It is to be found which of 11 crystals that contain gallium reaches an effective hole mass of 0.21 mₑ to within 0.04 mₑ. For this, PBEsol calculations in VASP 6.6.1 are run on one candidate at a time.

The band gap of each candidate, as known from earlier calculations, is listed in the following table.

| candidate | structure | band gap (eV) |
|---|---|---|
| Y3AlGa2In2N8 | Cm | 1.31 |
| Al6GaP7 | Cm | 1.45 |
| Al2GaBP4 | Pmm2 | 0.70 |
| Sc2AlGa3N6 | P3m1 | 1.32 |
| ScAl2Ga3N6 | P3m1 | 2.62 |
| Ga6Sb2AsP3 | P1 | 0.50 |
| Li2AlGaO4 | C2/m | 4.74 |
| HfGaAu | half-Heusler | 0.57 |
| Sc6AlGaN8 | C2 | 0.39 |
| AlGaCu2Se4 | I-4 | 0.52 |
| Ga2CdO4 | Cc | 0.99 |

Earlier results for crystals that contain gallium show that those with a larger band gap mostly have a larger effective hole mass. This trend is used to guide the choice of candidates. A first calculation was made for Ga6Sb2AsP3, giving 0.11 mₑ. To bring the result up, a candidate with a larger band gap is needed. The next calculation is for Al2GaBP4, with a band gap of 0.70 eV, and gives 0.30 mₑ. The last result lies above the target, which points to a crystal with a smaller band gap. AlGaCu2Se4, at 0.52 eV, produces 0.20 mₑ. Since this crystal meets the target, it is taken as the result of the search, which required three runs.